## Searching among films that contain manganese for a chosen surface energy

Among 12 films that contain manganese, a crystal with a surface energy of 0.782 J/m² is sought, with a tolerance of 0.090 J/m². Each candidate is calculated in turn, using PBE in VASP 6.6.1. Earlier calculations give the mean nearest-neighbour distance of every candidate. These values are collected in the table below.

```
candidate       crystal structure    film  mean nearest-neighbour distance (Å)
MnFe2(010)                   Cmmm   8.0 Å                               2.3973
Mn2BiSb(11-20)              P-6m2   6.3 Å                               2.7607
MnO(110)                rock salt   9.4 Å                               2.1318
TaMnSi4(100)                 C2/m  15.6 Å                               2.4954
MnFeNi2(100)                I-4m2   3.6 Å                               2.3919
MnB(001)                     Pnma   6.2 Å                               1.9235
MnNi2Sn(110)              Heusler   4.3 Å                               2.5162
Mn3Si(110)                  Fm-3m   8.0 Å                               2.4238
CaMnBi2(100)               P4/nmm   6.8 Å                               2.9827
MnTe(10-10)             NiAs type   7.3 Å                               2.7585
MnAlInCu(110)                P4mm   6.3 Å                               2.6250
MnCrSe2(10-10)              P-3m1   6.6 Å                               2.5951
```

The choice of candidates rests on earlier results for films that contain manganese. In these, the surface energy is mostly lower where the mean nearest-neighbour distance is larger. The first candidate, MnAlInCu(110), gives 0.955 J/m². Since the result lies above the target, a crystal with a larger mean nearest-neighbour distance is taken next: Mn2BiSb(11-20), at 2.7607 Å, which gives 0.844 J/m². This crystal is therefore the one that was sought.